The goal is the biaxial strain in the (001) plane that brings the density of ZrO2 (P4_2/nmc) to 6.293 g/cm³, with a tolerance of 0.007 g/cm³. The runs use PBEsol in Quantum ESPRESSO. For this question, the workflow performs runs at -1.5, -1, -0.5 and 0 % and at no intermediate setting.

The first run, at 0 %, gives 6.149 g/cm³.

Because stretching a crystal usually lowers its density, a result that is too low points to −0.5 % as the next setting. That run gives 6.198 g/cm³.

A straight line through the two latest results meets the target near −1.47 %, so the next run uses −1.5 % and returns 6.294 g/cm³.

The target of 6.293 g/cm³ is met within the tolerance, so no further run is needed.